Looking among crystals of three elements for one with a given elastic constant C33

Here 14 crystals of three elements are screened for an elastic constant C33 of 583.14 GPa, with a tolerance of 20.00 GPa, by calculating one candidate after the other with PET-OMat-S in UPET 0.3.1.

Here are the values of mean nearest-neighbour distance for the candidates, all from earlier calculations:

```
candidate  structure  mean nearest-neighbour distance (Å)
LiBiS2          R-3m                                2.767
ScAlO3           R3c                                1.928
ZrTaC2        P4/mmm                                2.285
TiMo3N4        P-6m2                                2.141
In3Sb2P        I-4m2                                2.748
MnCoB2         I-4m2                                1.961
InCoNi          P3m1                                2.569
Rb5AgSe3       P-62m                                3.105
K3Li3Bi2       P-6m2                                3.253
Al3NiCu         P3m1                                2.439
W2TeO9        P4/mmm                                1.922
Zn5Te4S       I4/mmm                                2.647
VGa3O7           R3m                                1.826
Ti3Mo2N5        R-3m                                2.123
```

Earlier results for crystals of three elements show that those with a larger mean nearest-neighbour distance mostly have a lower elastic constant C33, which helps guide the choice of the next candidate.

Starting with TiMo3N4, the calculation gives 682.84 GPa. The result is too high, so a crystal whose mean nearest-neighbour distance is larger comes next. That is ZrTaC2 (2.285 Å), which gives 581.61 GPa. This is the crystal we were looking for, so the search stops here.